**Searching crystals of space group P4/mmm for a target maximum zone-centre phonon frequency without LO shift**

Among 12 crystals of space group P4/mmm, we look for one with a maximum zone-centre phonon frequency without LO shift of 130.59 cm⁻¹ within 20.00 cm⁻¹. PBEsol calculations in GPAW handle one candidate after the other. We already know the mean atomic mass of every candidate, as the following table shows.

```json
[
  {"candidate": "AlTlBi2", "mean atomic mass (u)": 162.33},
  {"candidate": "SrPbO2", "mean atomic mass (u)": 81.70},
  {"candidate": "TaPbNO2", "mean atomic mass (u)": 86.83},
  {"candidate": "Na3I2Br", "mean atomic mass (u)": 67.11},
  {"candidate": "CoPtSi4", "mean atomic mass (u)": 61.06},
  {"candidate": "ScInN2", "mean atomic mass (u)": 46.95},
  {"candidate": "MgPd", "mean atomic mass (u)": 65.36},
  {"candidate": "CsRbPb2I6", "mean atomic mass (u)": 139.42},
  {"candidate": "Rb3I2Br", "mean atomic mass (u)": 98.35},
  {"candidate": "CdPbS2", "mean atomic mass (u)": 95.93},
  {"candidate": "Sr2SbH", "mean atomic mass (u)": 74.50},
  {"candidate": "K3I2Br", "mean atomic mass (u)": 75.17}
]
```

Among crystals of space group P4/mmm, a higher mean atomic mass mostly goes with a lower maximum zone-centre phonon frequency without LO shift, according to earlier results. The search uses this to pick candidates.

For MgPd, the first candidate, the calculation yields 258.41 cm⁻¹. The result exceeds the target. We pick TaPbNO2, with a higher mean atomic mass of 86.83 u, and obtain 576.31 cm⁻¹. Contrary to the rule of thumb, TaPbNO2 moves the result away from the target, so the mean atomic mass does not tell the whole story. To bring the value down, the next candidate is AlTlBi2, with a higher mean atomic mass of 162.33 u. It gives 101.75 cm⁻¹. Too low, so we choose CsRbPb2I6, whose mean atomic mass is lower at 139.42 u. Its result is 119.45 cm⁻¹. This is the crystal the search looks for, so the search stops.